### Finding the biaxial strain in the (10-10) plane that gives Mn4HgPb (P-6m2) a target in-plane stress

The question here is at which biaxial strain in the (10-10) plane the in-plane stress of Mn4HgPb (P-6m2) reaches 4.1 GPa, within 0.4 GPa. We answer it with PBEsol calculations in SIESTA 5.4.2. Only the following settings are available for runs: -2.4, -1.2, +1.2 and +2.4 %.

To begin, we calculate at -1.2 %. The result is -2.2 GPa. The current result is too low. It is known that more stretching needs more tensile stress, so the search continues with +1.2 %. This gives 2.1 GPa. The last two results, joined by a straight line, point to about +2.3 %. Running at the nearest available setting, +2.4 %, gives 3.8 GPa. That is close enough to 4.1 GPa, and the search ends after three runs.